The aim here is a density of 12.15 g/cm³ for NiAuSn (I4/mmm), to within 0.01 g/cm³, by adjusting the strain along [100] under uniaxial stress. Each trial is a calculation with PBEsol in the unnamed plane-wave code. It helps to keep in mind that the calculations cover just -1.5, -0.75, 0, +0.75 and +1.5 %, and nothing beyond these settings.

We begin at 0 %, which gives 12.21 g/cm³. It is known that stretching a crystal usually lowers its density. Because the result obtained so far is too high, the next run uses +1.5 %, and it yields 12.15 g/cm³. This is close enough to the target of 12.15 g/cm³, so the search stops after two runs.